At what share of Li replaced by Na does the formation energy of LiBO2 (P2_1/c) come to −2.368 eV/atom, give or take 0.008 eV/atom? This search answers the question with PBEsol calculations run in SIESTA 5.4.2. Runs are available at 0, 25, 50, 75 and 100 % and at no other settings.

The search opens with a run at 100 %, which gives −2.307 eV/atom.

With the first run at a limit of the range and its value too high, the remaining choices all lie on one side. The run at 50 % yields −2.364 eV/atom. With this result inside the tolerance, we stop after two runs.